This study identifies, by calculation, the biaxial strain in the (10-10) plane required for the volume per atom of SiGe (P-6m2) to equal 21.0 Å³ within 0.1 Å³. All runs use WC as implemented in GPAW. No settings other than -3.6, -2.4, -1.2 and 0 % were included in the calculations.

An initial run at 0 % yields 21.4 Å³. The result to date is too high. It is established that stretching a crystal usually gives it more volume, so the search continues with -1.2 %, for which a value of 21.0 Å³ is obtained. The target is reproduced within the tolerance, and the search terminates at this point.